Which of 9 crystals of space group P4/nmm that contain oxygen has a volume per atom of 15.973 Å³, within 0.400 Å³? Candidates are calculated one after another with r2SCAN+rVV10 in the unnamed plane-wave code.

Below, the candidates appear with their mean atomic mass, which is known in advance.

| candidate | mean atomic mass (u) |
|---|---|
| LaBiS2O | 85.6 |
| YIO | 77.3 |
| SnO | 67.4 |
| MoSO | 48.0 |
| SnSO | 55.6 |
| SrO | 51.8 |
| PbO | 111.6 |
| GeO | 44.3 |
| KLaTiO4 | 41.4 |

For crystals of space group P4/nmm that contain oxygen, earlier results show that the volume per atom is mostly larger where the mean atomic mass is higher. This rule guides which candidate comes next.

Starting with PbO gives 19.831 Å³.

With the result too high, LaBiS2O is chosen for its lower mean atomic mass of 85.6 u. It returns 22.706 Å³.

The rule of thumb fails for LaBiS2O, whose result moved away from the target. The search continues with this in mind, as mean atomic mass is not all that matters. Since the result exceeds the target, GeO follows, its mean atomic mass being lower at 44.3 u. The result is 13.640 Å³.

From a linear estimate the target lies near a mean atomic mass of 54.9 u. Among the candidates left, SnSO at 55.6 u is closest. It returns 15.751 Å³.

This is the crystal the search was looking for, found after four runs.